Screening crystals that contain nickel by density

Among 8 crystals that contain nickel, we look for one with a density of 9.315 g/cm³ within 0.200 g/cm³. LDA calculations in SIESTA handle one candidate after the other. The table below lists the mean atomic mass of each candidate, which is already known.

| candidate | structure | mean atomic mass (u) |
|---|---|---|
| Co2Ni | P4/nmm | 58.9 |
| HfNiRuSi2 | Cccm | 78.9 |
| Ni2Cu5 | C2/m | 62.2 |
| NiCuAgSn | F-43m | 87.2 |
| Ni3AuSn2 | P6/mmm | 101.7 |
| Co3NiSi8 | Pmmm | 38.3 |
| AlNi2AgTe4 | I-42m | 95.3 |
| NiPd2Si6 | Immm | 48.9 |

In earlier results, crystals that contain nickel whose mean atomic mass is higher mostly show a density that is higher. The choice of candidates relies on this.

NiPd2Si6 comes first and gives a density of 5.493 g/cm³. Since the value is too low, we move to a higher mean atomic mass and calculate NiCuAgSn (87.2 u), which yields 10.091 g/cm³. The last two results, joined by a straight line, point to a mean atomic mass of about 80.7 u. Of the candidates left, HfNiRuSi2 lies closest with 78.9 u. It gives 9.419 g/cm³. That matches the target of 9.315 g/cm³ within the tolerance, and the search ends after three runs.